### Screening crystals of space group I4/mmm by volume per atom

To find which of 12 crystals of space group I4/mmm reaches a volume per atom of 14.7 Å³ (within 0.5 Å³), I calculated candidates one after the other using PBEsol in the unnamed plane-wave code.

Below is the mean atomic mass of each candidate, which was known beforehand.

```json
[
  {"candidate": "TiAl3", "mean atomic mass (u)": 32.2},
  {"candidate": "Sr", "mean atomic mass (u)": 87.6},
  {"candidate": "Fe", "mean atomic mass (u)": 55.8},
  {"candidate": "ScCu2", "mean atomic mass (u)": 57.3},
  {"candidate": "MgO2", "mean atomic mass (u)": 18.8},
  {"candidate": "Al3V", "mean atomic mass (u)": 33.0},
  {"candidate": "AlNi3", "mean atomic mass (u)": 50.8},
  {"candidate": "Ti4O3", "mean atomic mass (u)": 34.2},
  {"candidate": "O", "mean atomic mass (u)": 16.0},
  {"candidate": "Cd", "mean atomic mass (u)": 112.4},
  {"candidate": "As", "mean atomic mass (u)": 74.9},
  {"candidate": "MgB2", "mean atomic mass (u)": 15.3}
]
```

To choose, I relied on what earlier results show for crystals of space group I4/mmm: where the mean atomic mass is higher, the volume per atom is mostly larger too.

The first candidate was O, and its volume per atom came out as 12.3 Å³. Since the result was too low, I moved to a crystal with a higher mean atomic mass, MgO2 (18.8 u), and got 9.4 Å³. The result for MgO2 moved away from the target, against the rule of thumb, so the mean atomic mass is clearly not all that counts. With the result too low, Al3V came next because of its higher mean atomic mass (33.0 u). It gave 14.4 Å³. This one fits, and the search ended after three runs.